Using SIESTA 5.4.2 with PBEsol, we search for the pressure that brings the lattice parameter c of Zr3HfN4 (P-3m1) to 21.50 Å within 0.01 Å. The accessible settings are restricted to 0, 4, 8 and 12 GPa.

At 0 GPa, the result is 21.79 Å. Because pressure usually shortens the lattice parameters, a value that is too high points to 8 GPa. It gives 21.60 Å. The linear estimate is about 12.2 GPa. Its nearest available setting, 12 GPa, returns 21.51 Å. This meets the target of 21.50 Å within tolerance, ending the search after three runs.